Calculations with LDA in SIESTA were run on 13 point defects in crystals that contain carbon, one at a time, to find one whose change in volume per atom reached -0.9 % within 0.2 %.

Earlier calculations had given the distance to the site's neighbours for every candidate. These values are listed below.

```
candidate  crystal structure                                              defect  mean distance to neighbours (Å)
NbC                rock salt                                              25% Sn                           2.2583
Hf2TlC              P6_3/mmc                                               25% S                           2.4374
GeSn3C2                 P3m1                                             8.33% B                           2.2609
Ca2Sc2P2C              P-6m2                                            12.5% Ge                           2.7905
NbSi3C4                 P3m1                                             6.25% N                           1.9385
SiC                   P6_3mc                                              25% Ni                           1.8922
Ta4NbC5                 R-3m                                             8.33% W                           2.1974
Si2SnC3                 P3m1                           N-doped, cell of 24 atoms                           2.0409
Si6SnC                 P-42m                                            16.7% In                           2.5469
Si3C                    R-3m                                             16.7% P                           2.0384
SnC                     P3m1                                             8.33% N                           1.5309
SiGe2C                   R3m                                             14.3% S                           2.2130
GaMo2C              P6_3/mmc  12.5% Sn, +1.2% biaxial strain in the (0001) plane                           2.9364
```

Among point defects in crystals that contain carbon, a larger distance to the site's neighbours had mostly gone with a larger change in volume per atom in earlier results. The search was steered by this.

The search began with Ta4NbC5 with 8.33% W. Result: -0.4 %. To bring the value down toward the target, a smaller distance to the site's neighbours was tried: N-doped Si2SnC3, at 2.0409 Å, which gave -0.9 %. That matched the target of -0.9 % within the tolerance, and the search among crystals stopped here.